Calculations with WC in Quantum ESPRESSO determine the pressure that brings the change in volume per atom of CuAu (P4/mmm) to -1.1 % within 0.2 %. Of all settings, only 1.5, 3, 4.5 and 6 GPa can be used for runs.

At 6 GPa: -3.1 %.

Since the first run, at an extreme setting, fell short, the remaining candidates all lie on one side. 3 GPa gives -1.6 %.

A straight line through the last two runs reaches the target at about 2.0 GPa. The nearest available setting, 1.5 GPa, gives -0.8 %.

No setting meets the target of -1.1 %. The neighbouring settings 1.5 GPa and 3 GPa bracket it, but neither is within tolerance. Closest is 1.5 GPa with -0.8 %. A linear interpolation reaches the target at about 2.1 GPa.